Which of 8 films with (111) faces has a surface energy of 0.152 J/m², to within 0.030 J/m²? We calculate the surface energy with PET-MAD-S 1.6+D3(BJ) in UPET 0.3.1, one candidate at a time. Earlier calculations have already provided the mean nearest-neighbour distance for all candidates. They are collected in the following table.

| candidate | crystal structure | film | mean nearest-neighbour distance (Å) |
|---|---|---|---|
| Mg2Ge(111) | antifluorite | 7.4 Å | 2.7090 |
| CaCl2(111) | fluorite | 7.6 Å | 2.8883 |
| Li2Te(111) | antifluorite | 3.7 Å | 2.7230 |
| SrF2(111) | fluorite | 16.6 Å | 2.4872 |
| Li2S(111) | antifluorite | 6.6 Å | 2.4133 |
| Cs2SnBr6(111) | Fm-3m | 12.5 Å | 2.8753 |
| Cs2SnI6(111) | Fm-3m | 6.7 Å | 3.1134 |
| Ag2O(111) | Pn-3m | 8.1 Å | 2.0551 |

A useful guide comes from earlier results for films with (111) faces. Those with a larger mean nearest-neighbour distance mostly have a lower surface energy, so we pick candidates with this in mind.

Our first candidate, Ag2O(111), has a surface energy of 0.827 J/m².

Since we are above the target, we choose a crystal with a larger mean nearest-neighbour distance. Cs2SnBr6(111), at 2.8753 Å, gives 0.155 J/m².

This value is within the tolerance, so this crystal is the one we wanted.